The goal is a crystal with a volume per atom of 9.010 Å³, within 0.600 Å³, from a pool of 13 crystals that contain aluminium. Calculations with PBEsol, run in VASP, check the candidates one by one. The mean atomic masses of all candidates are known from the start:

```
candidate         mean atomic mass (u)
AlB2AsN2 (Cm)                       25
Al5Ga (C2/m)                        34
Al2Ga2Sb3As (Cm)                    79
AlGaSbP (Cm)                        62
Al3B2SbAs4 (Cm)                     52
ScAl6GaN8 (C2/m)                    24
GaAl3N4 (P6_3mc)                    26
Ti6AlSn (P-3m1)                     54
La3AlO6 (P3m1)                      54
Sc2AlGaN4 (Pmmm)                    30
YAlInAs3 (I4mm)                     76
Al3NiCuIr (P4mm)                    66
Al6Ni (R-3m)                        32
```

Within crystals that contain aluminium, earlier results link a higher mean atomic mass to a larger volume per atom in most cases. That link steers the choice.

First up is Ti6AlSn, which gives 16.746 Å³. The result lies above the target. We move to a crystal with a lower mean atomic mass, GaAl3N4 (26 u), and get 10.687 Å³. That is too high, so the next candidate should have a lower mean atomic mass: ScAl6GaN8, at 24 u. It gives 8.860 Å³. This crystal meets the target, and the search stops here.